Here the question is which of 13 films that contain gallium gives an ionisation energy of 5.23 eV. A deviation of 0.05 eV is allowed. The ionisation energy is calculated candidate by candidate, using MS2 in GPAW. These calculations used fixed structures. They had been relaxed earlier with PBEsol. Each candidate's band gap comes from an earlier calculation. The table gathers these values.

| candidate | crystal structure | film | band gap (eV) |
|---|---|---|---|
| AlGaInAs3(11-20) | P3m1 | 8.2 Å | 1.257 |
| Ga3AsP2(100) | I-4m2 | 3.9 Å | 1.971 |
| GaIn3As2P2(010) | Cm | 10.4 Å | 1.051 |
| Ga3InP4(010) | Cm | 9.8 Å | 1.187 |
| AlGa2As2N(100) | I-4m2 | 3.7 Å | 0.630 |
| GaAlAs2(010) | Cm | 6.0 Å | 0.409 |
| Ga3SbAsP(11-20) | P3m1 | 8.1 Å | 0.973 |
| Al2Ga5N7(110) | – | 11 Å, Al at the surface | 1.854 |
| Ga5B2N7(110) | – | 11 Å, B at the surface | 1.527 |
| AlGaO3(10-11) | R-3 | 8.1 Å | 3.122 |
| GaN(110) | zinc blende | 11.1 Å | 1.750 |
| Al4GaP5(100) | I-4 | 13.0 Å | 1.079 |
| GaP(110) | zinc blende | 9.6 Å | 1.153 |

Earlier results for films that contain gallium show a trend. Those with a larger band gap mostly have a higher ionisation energy. This guides the choice.

AlGaInAs3(11-20) is calculated first. The result is 5.30 eV. Too high. The next candidate needs a smaller band gap. That is GaP(110), at 1.153 eV. Its result is 5.58 eV. This step went the wrong way. GaP(110) was chosen for its band gap, but the result moved away. The band gap alone does not decide. The search continues. To bring the value down, we go to a crystal with a smaller band gap: AlGa2As2N(100), at 0.630 eV. This gives 4.98 eV. A straight line through the last two results puts the target at a band gap of about 0.848 eV. Among the crystals left, Ga3SbAsP(11-20) comes nearest, at 0.973 eV. It gives 5.05 eV. Too low. The next candidate needs a larger band gap. That is Al4GaP5(100), at 1.079 eV. Its result is 5.74 eV. This lies above the target. A smaller band gap should help. GaIn3As2P2(010) is taken next, with a band gap of 1.051 eV. The result is 5.22 eV. The value lies within the tolerance. The crystal we wanted has been found.